# Band gap of Al2O3 (R3m) as a function of biaxial strain in the (0001) plane

For Al2O3 (R3m), the band gap depends on the biaxial strain in the (0001) plane. Using PBE0@PBE in GPAW 26.7.0, we search for the biaxial strain in the (0001) plane that gives 6.410 eV, within 0.030 eV. Before the calculations, each structure was relaxed using PBE. Consider only -3, -2, -1 and 0 %, since runs at any other setting are not possible here.

Start with -1 %. The result is 6.592 eV. The result exceeds the target. With only one run the direction is unknown, so we calculate at 0 % as well and obtain 6.391 eV. The result is within the tolerance of the target value, so no further run is needed. The search took two runs.